For Co3Ni2Si10 (Immm), we search for the biaxial strain in the (100) plane that gives a volume per atom of 12.612 Å³ within 0.020 Å³, using PBE in SIESTA. For this question, the data set offers runs at -3, -2, -1 and 0 % and nowhere else.

A first run at -2 % returns 12.764 Å³. Because the value is too high and stretching a crystal usually gives it more volume, the search chooses -3 % next. That run returns 12.600 Å³. The target, 12.612 Å³, is reached within the tolerance, and the search stops.